The band gap of ScGa2InO6 (P-3m1) was to be brought to 3.91 eV, within 0.01 eV, by choosing the biaxial strain in the (10-10) plane. Each run used HSE06 in VASP. The calculations used structures relaxed beforehand with PBEsol. Runs were possible only at -3, -2, -1 and 0 %.

The search started at −3 %, which gave 3.96 eV.

An initial value above the target, obtained at the limit of the range, left settings on only one side to try. Next was −1 %: 3.87 eV.

From a straight line through the last two points, the target lay at about −1.9 %. A run at the nearest available setting, −2 %, returned 3.91 eV.

That met the target of 3.91 eV within the tolerance, which closed the search.